Selection of a crystal from tantalum-doped crystals by its change in volume per atom

The search is for a crystal among 8 tantalum-doped crystals whose change in volume per atom is 1.06 % within 0.07 %. Calculations with EAM in LAMMPS are done for one candidate at a time.

Earlier calculations provide distance to the site's neighbours for all candidates, as summarised below.

| candidate | crystal structure | defect | mean distance to neighbours (Å) |
|---|---|---|---|
| TiMo3 | Pm-3n | Ta-doped, cell of 32 atoms | 2.9591 |
| Ti | hcp | Ta-doped, cell of 36 atoms | 2.9242 |
| Cu | fcc | Ta-doped, cell of 27 atoms | 2.5881 |
| Fe | bcc | Ta-doped, cell of 32 atoms | 2.5223 |
| TiAg | P4/nmm | Ta-doped, cell of 32 atoms | 2.9119 |
| ZrMo2 | cubic Laves | Ta-doped, cell of 24 atoms | 3.1522 |
| Zr2Ni | I4/mcm | Ta-doped, cell of 24 atoms | 3.0879 |
| Ni | fcc | Ta-doped, cell of 27 atoms | 2.5297 |

Since earlier results for tantalum-doped crystals show that a smaller change in volume per atom is mostly found together with a larger distance to the site's neighbours, the candidates were chosen accordingly.

A first calculation for Ta-doped ZrMo2 yields -0.57 %. As the result is below the target, Ta-doped Cu was chosen next for its smaller distance to the site's neighbours (2.5881 Å). This gives 1.07 %. The result lies within tolerance, so this is the crystal being searched for.